Search over share of Na replaced by K for a target Poisson's ratio in NaH (rock salt)

To find the share of Na replaced by K at which the Poisson's ratio of NaH (rock salt) comes to 0.190 within 0.001, we ran PBE calculations in GPAW 26.7.0. Calculations could be set up at 0, 25, 50, 75 and 100 % and at no other settings.

We started at 0 %, which gave 0.175. After the first run at the end of the range gave too low a value, the only settings left were on one side of it. We ran 50 % next. The result was 0.195. The results at 0 % and 50 % bracketed the target. A run at 25 %, in between, gave 0.190. It lay within the tolerance, and the search stopped there.